Band gap across films that contain zinc: a screening study

Which of the 8 films that contain zinc reaches a band gap of 0.5 eV, within 0.1 eV? To answer this, PBE calculations in GPAW 26.7.0 are run for one candidate at a time.

For each candidate, the mean nearest-neighbour distance is already known from earlier calculations:

| candidate | crystal structure | film | mean nearest-neighbour distance (Å) |
|---|---|---|---|
| ZnSnO3(001) | C2/m | 12.0 Å | 1.969 |
| ZnSnAs2(11-20) | P3m1 | 8.4 Å | 2.515 |
| Zn3Te2Se(11-20) | P3m1 | 4.3 Å | 2.500 |
| ZnPd3(0001) | P6_3/mmc | 9.0 Å | 2.717 |
| ZnHg2(0001) | – | 7 Å, Hg at the surface | 2.633 |
| Li3Zn4Pd(111) | – | 14 Å, Pd at the surface | 2.531 |
| ZnGeO3(11-20) | R-3 | 10.1 Å | 1.893 |
| Zn3Te2S(100) | I-4m2 | 6.3 Å | 2.478 |

The choice draws on earlier results for films that contain zinc: those with a larger mean nearest-neighbour distance mostly show a smaller band gap.

The search opens with Zn3Te2S(100), which gives 1.4 eV.

With the result too high, ZnPd3(0001) is chosen for its larger mean nearest-neighbour distance of 2.717 Å. It yields 0.0 eV.

According to a straight line through the last two points, a mean nearest-neighbour distance of about 2.632 Å should meet the target. The closest remaining choice, ZnHg2(0001) at 2.633 Å, gives 0.0 eV.

Too low. Next comes ZnSnAs2(11-20), whose mean nearest-neighbour distance is smaller, at 2.515 Å, and its result is 0.5 eV.

This meets the target: ZnSnAs2(11-20) gives 0.5 eV, after four runs in all.